**Locating a wanted mean nearest-neighbour distance among crystals that contain iridium**

The task is to find, among 12 crystals that contain iridium, the one with a mean nearest-neighbour distance of 1.9659 Å within 0.0200 Å. Calculations with PBE in the unnamed code treat the candidates one by one. The following table lists the mean atomic mass of each candidate, which is already known.

```json
[
  {"candidate": "Ta4Fe2IrOs (R-3m)", "mean atomic mass (u)": 152.24},
  {"candidate": "AuIrMo6 (Pm-3)", "mean atomic mass (u)": 120.61},
  {"candidate": "TiIr2RuO8 (Pmmm)", "mean atomic mass (u)": 55.11},
  {"candidate": "Mn2HgIr4Ge (R-3m)", "mean atomic mass (u)": 144.00},
  {"candidate": "Al4Pt2Ir (Cm)", "mean atomic mass (u)": 98.62},
  {"candidate": "TiAlIr2 (P4/mmm)", "mean atomic mass (u)": 114.82},
  {"candidate": "Ni3IrSi4 (Pm)", "mean atomic mass (u)": 60.08},
  {"candidate": "NiIr11 (P-6m2)", "mean atomic mass (u)": 181.09},
  {"candidate": "PtIr3SiGe3 (Pm)", "mean atomic mass (u)": 127.21},
  {"candidate": "NiIr2RuSi8 (P2/m)", "mean atomic mass (u)": 64.07},
  {"candidate": "Co2NiCu3Ir2 (P1)", "mean atomic mass (u)": 93.95},
  {"candidate": "La7Ir3 (P6_3mc)", "mean atomic mass (u)": 154.90}
]
```

For crystals that contain iridium, earlier results link a higher mean atomic mass to a larger mean nearest-neighbour distance in most cases. The choice of the next candidate follows this trend.

The first candidate is TiAlIr2. Its mean nearest-neighbour distance is 2.6780 Å. The result exceeds the target. The search moves to a lower mean atomic mass and takes TiIr2RuO8 (55.11 u), which gives 1.9763 Å. The search ends here, after two runs, with this crystal as the answer.